Runs with PBEsol in SIESTA are used to find the strain along [0001] under uniaxial stress at which TiTa3Co8 (P3m1) has a transverse strain of 0.39 %, to within 0.04 %. Calculations are available only at the following settings: -1.5, -0.75, +0.75 and +1.5 %.

Starting at -0.75 %, the result is 0.20 %. Because a crystal that is stretched in one direction usually shrinks across it, a value that is too low points the search towards -1.5 %, where the result is 0.40 %. This value is acceptable, being within the tolerance, and the search concludes with two runs in all. Between the runs, interpolation puts exactly 0.39 % at about -1.462 %.